Finding a wanted mean nearest-neighbour distance among crystals that contain indium

We search 11 crystals that contain indium for a mean nearest-neighbour distance of 2.6024 Å, within 0.0200 Å. Each candidate is calculated in turn with PW91 in Quantum ESPRESSO 7.5.

The table below gives the known mean atomic mass for each candidate.

```
candidate,structure,mean atomic mass (u)
AlInP2,P-4m2,51
Sc2GaInN4,Pmm2,41
InRu,CsCl type,108
Na2InAuP2,P-4m2,70
In2AsN,P-4m2,80
InPt,CsCl type,155
AlInAsP,Pmm2,62
TaInS2,P-6m2,90
InSb,wurtzite,118
InP,wurtzite,73
InP,zinc blende,73
```

Among crystals that contain indium, earlier results link a higher mean atomic mass to a larger mean nearest-neighbour distance in most cases. We use this to choose.

The search begins with InRu. The calculated mean nearest-neighbour distance is 2.7968 Å. The value is above the target, so we pick a lower mean atomic mass. In2AsN has 80 u and gives 2.3540 Å. The linear estimate for the mean atomic mass is about 96 u. TaInS2 comes closest among the remaining candidates, at 90 u. Result: 2.5888 Å. That is within the tolerance, so this crystal is the one sought. The search took three runs.